At what pressure does the density of W2Si3Ge (Cmmm) come to 10.798 g/cm³, within 0.020 g/cm³? I answered this with PET-OMAD-S calculations in UPET 0.3.1. For this part of the report, the only settings that could be modelled were 0, 2.5, 5 and 7.5 GPa.

The first run, at 0 GPa, gives 10.547 g/cm³. It is known that pressure raises the density. As the result up to this point was too low, this pointed towards 2.5 GPa, which gave 10.672 g/cm³. A linear estimate from the last two runs puts the target at roughly 5.0 GPa, so the next run was at 5 GPa, the closest setting available. It gives 10.793 g/cm³. As this falls within the tolerance, no further runs were needed.